At which biaxial strain in the (0001) plane does the density of NbN (NiAs type) come to 8.36 g/cm³, within 0.01 g/cm³? This is found out here by a series of calculations with PBEsol, carried out in GPAW 26.7.0. It should be kept in mind that runs are possible at 0, +0.8, +1.6 and +2.4 % and at no other settings.

The search is started at 0 %, where 8.56 g/cm³ is obtained. So far the result is too high. It is known that stretching a crystal usually lowers its density. Accordingly, +0.8 % is tried next, and 8.46 g/cm³ is obtained. If a straight line is drawn through the last two results, the target is reached at about +1.60 %. The run is made at the nearest available setting, +1.6 %, and gives 8.36 g/cm³. With 8.36 g/cm³ at +1.6 %, the target of 8.36 g/cm³ is met, after three runs in total.

All runs described above are listed in the table below, in the order in which they were made.

| strain (%) | density (g/cm³) |
|---|---|
| 0 | 8.56 |
| 0.8 | 8.46 |
| 1.6 | 8.36 |